The aim is to find the strain along [001] under uniaxial stress at which the mean nearest-neighbour distance of Sc3Al2GaN6 (Cm) equals 1.9574 Å to within 0.0005 Å. Calculations were performed with SCAN in VASP. Calculations are available only at -1.6, -0.8, 0, +0.8 and +1.6 %.

Starting at 0 %, the calculation gives 1.9601 Å. Because stretching a crystal usually moves its atoms apart and the present value is too high, setting -0.8 % was taken next. It gave 1.9573 Å. With this result inside the tolerance, the search is complete. It required two runs.